Question: which of 13 crystals of space group P6_3/mmc reaches a c-axis Drude plasma energy of 2.857 eV, within 0.200 eV? I answer it one calculation at a time, with r2SCAN in the unnamed code.

Known volumes per atom of the candidates, from earlier calculations:

| candidate | volume per atom (Å³) |
|---|---|
| La | 37.251 |
| LiAgGe | 16.811 |
| Hf2S | 19.376 |
| TaGe | 21.747 |
| Ag | 17.293 |
| LaZnSi | 22.533 |
| Ti2In | 18.388 |
| SrRhAs | 23.113 |
| Zr2S | 20.442 |
| ReC2 | 9.674 |
| Ti2Al | 16.453 |
| ReB2 | 9.076 |
| RuB2 | 8.865 |

I rely on a trend seen in earlier results for crystals of space group P6_3/mmc: a larger volume per atom usually means a lower c-axis Drude plasma energy. First candidate: ReC2. Result: 8.054 eV. That is above the target. Next is SrRhAs, with a larger volume per atom of 23.113 Å³. Result: 1.732 eV. A linear estimate gives a volume per atom of about 20.722 Å³. Among the remaining candidates, Zr2S is closest with 20.442 Å³. It gives 3.071 eV. Linear estimate: the target lies near a volume per atom of 20.869 Å³. The closest remaining candidate is TaGe (21.747 Å³), which gives 5.762 eV. The rule of thumb fails for TaGe: its result moved away from the target. The volume per atom alone is not enough. I continue. A result that high called for a larger volume per atom. The next candidate, LaZnSi, with a volume per atom of 22.533 Å³, gave 2.792 eV. Done: LaZnSi, with 2.792 eV.